### A screen of films that contain oxygen for a chosen band gap

We search 15 films that contain oxygen for a band gap of 2.02 eV, within 0.20 eV, and calculate the band gap for one candidate at a time with r2SCAN in VASP 6.6.1.

From earlier calculations, I already know the mean nearest-neighbour distance of every candidate:

| candidate | crystal structure | film | mean nearest-neighbour distance (Å) |
|---|---|---|---|
| Li2SiO3(110) | Cmc2_1 | 14.0 Å | 1.70 |
| BaGeO3(001) | P2_12_12_1 | 12.8 Å | 1.92 |
| Zn3SO2(110) | Cmc2_1 | 15.3 Å | 2.02 |
| Sr2CuO4(001) | I4/mmm | 18.3 Å | 2.09 |
| ThSiO4(110) | I4_1/amd | 5.0 Å | 1.75 |
| SnSiO4(010) | Cmmm | 9.7 Å | 1.84 |
| MgZn2CdO4(010) | Amm2 | 4.0 Å | 1.94 |
| BaCuO2(001) | Cmcm | 6.0 Å | 2.06 |
| NaNO2(110) | Imm2 | 11.9 Å | 1.55 |
| CaSO4(001) | Cmcm | 3.5 Å | 1.63 |
| TiO2(001) | Pnma | 18.1 Å | 1.84 |
| LuPO4(110) | I4_1/amd | 9.6 Å | 1.66 |
| HfTiO4(010) | P2_12_12 | 7.6 Å | 1.91 |
| CsAuO(100) | Cmcm | 11.6 Å | 2.31 |
| LuYO3(11-20) | P3m1 | 7.3 Å | 2.15 |

Among films that contain oxygen, a larger mean nearest-neighbour distance mostly goes with a smaller band gap, according to earlier results. This guides which candidate I pick next.

For the first candidate, HfTiO4(010), we obtain 2.98 eV. Because the result is too high, we move to a larger mean nearest-neighbour distance and choose Zn3SO2(110) (2.02 Å). Its result is 2.10 eV. The search stops here, after two runs, because this crystal meets the target closely enough.